Task: among 14 crystals of space group C222 that contain oxygen, find one with a density of 7.5 g/cm³, within 0.1 g/cm³. Each candidate is calculated in turn with CHGNet 0.3.0 in the chgnet package.

The mean atomic mass of each candidate is already known:

| candidate | mean atomic mass (u) |
|---|---|
| HfTiV2O8 | 38.02 |
| Ti3NbO8 | 30.37 |
| Si2SnO6 | 30.10 |
| Ti2GeO6 | 29.37 |
| HfTi3O8 | 37.51 |
| ZrSi2O6 | 27.04 |
| ZrHfSi2O8 | 37.82 |
| Ti3VO8 | 26.88 |
| Hf2GeO6 | 58.40 |
| TiSi2O6 | 22.23 |
| TiV3O8 | 27.39 |
| ZrHfGe2O8 | 45.25 |
| Si2GeO6 | 24.98 |
| ZrHfTa2O8 | 63.30 |

For crystals of space group C222 that contain oxygen, those with a higher mean atomic mass mostly have a higher density. This guides the choice.

The first candidate is Ti2GeO6. Its density comes out as 2.5 g/cm³. This is too low, so we need a higher mean atomic mass. ZrHfTa2O8 has 63.30 u. Its result is 7.6 g/cm³. This crystal matches the target. The search ends.